We want to find the strain along [0001] under uniaxial stress at which ZrSn3S8 (R-3m) has a volume per atom of 24.35 Å³, with a tolerance of 0.02 Å³. To do this, we run PET-OMat-S calculations in UPET at several settings. Runs were not possible at arbitrary settings. We could use -3, -2, -1 and 0 % and no others.

The first run, at -1 %, gives 24.19 Å³. The result so far is too low. Since stretching a crystal usually gives it more volume, the next setting should lie on the side that corrects this, so we ran 0 %, which gave 24.35 Å³. This meets the target within the tolerance, and the search stops here. All together, two runs were made.